Density of Si4GeC (P3m1) as a function of biaxial strain in the (0001) plane

Here the density of Si4GeC (P3m1) should come out at 3.205 g/cm³, within 0.008 g/cm³. The unknown is the biaxial strain in the (0001) plane. We search for it with MACE-MPA-0 runs in MACE 0.3.16. Only a fixed set of settings is allowed: -2, -1, 0, +1 and +2 %.

At 0 %, the starting point, the value is 3.125 g/cm³. The current value is too low. It is known that stretching a crystal usually lowers its density. This points towards −1 %, which gives 3.167 g/cm³. On a straight line through the last two results, the target lies at about −1.9 %. At −2 %, the nearest available setting, we get 3.209 g/cm³. The target is met, so the search finishes.